### Solving for pressure: the mean nearest-neighbour distance of LaCuS2 (P2_1/c)

We look for the pressure that brings the mean nearest-neighbour distance of LaCuS2 (P2_1/c) to 2.418 Å within 0.005 Å, using PET-OMat-S+D3(BJ) in UPET. Only 0, 4, 8 and 16 GPa are available as settings for the runs.

The search begins at 16 GPa, which gives 2.353 Å. The current result is too low. We use the fact that pressure usually brings the atoms closer together and choose 8 GPa as the next setting. This run gives 2.396 Å. The last two runs, joined by a straight line, reach the target near 3.9 GPa. The run at 4 GPa, the nearest setting, returns 2.420 Å. We accept this result, since it falls within the tolerance around the target 2.418 Å. The search ends after three runs.